Our goal: tune the biaxial strain in the (001) plane until the volume per atom of SiGeO4 (Cmmm) comes to 8.97 Å³, to within 0.02 Å³. Each run is a rigid-ion Morse calculation done in LAMMPS. The list of possible settings is short: -1, 0, +1 and +2 %. Nothing outside that list can be run.

The first run is at 0 %, and it gives 8.87 Å³. Here the physics tells us where to go: stretching a crystal usually gives it more volume. Our value is too low, so we step to +1 % and get 8.98 Å³. This is close enough to 8.97 Å³, and we can stop after two runs.